The task is to find the biaxial strain in the (001) plane that brings the in-plane stress of Hf3CN2 (P2_1/m) to 9.4 GPa, within 0.9 GPa. Each run is a PET-OMAD-S calculation in UPET. Runs are available only at -2, -1, +1 and +2 %.

The first run, at -2 %, gives -9.9 GPa. At this point the value is too low. A known fact helps here: more stretching needs more tensile stress. It points the search toward -1 %. The value for -1 % is -4.9 GPa. Fitting a straight line to the last two runs gives about +1.9 %. So the next run is at +2 %. It gives 8.9 GPa. The target was 9.4 GPa. This result lies within the tolerance, so we stop after three runs.